### Finding the biaxial strain in the (0001) plane that gives LaLuAl2O6 (R32) the wanted mean nearest-neighbour distance

At what biaxial strain in the (0001) plane does LaLuAl2O6 (R32) reach a mean nearest-neighbour distance of 1.9574 Å, within 0.0020 Å? To find out, I run calculations with PBEsol in VASP. The setup allows runs at -1.2, 0, +1.2 and +2.4 %, with no settings in between or beyond these.

First run: at 0 %, the value is 1.9713 Å.

So far the result is too high. It is known that stretching a crystal usually moves its atoms apart. That points to −1.2 % as the next setting, and it gives 1.9576 Å.

That is close enough to the target of 1.9574 Å, and the search stops after two runs.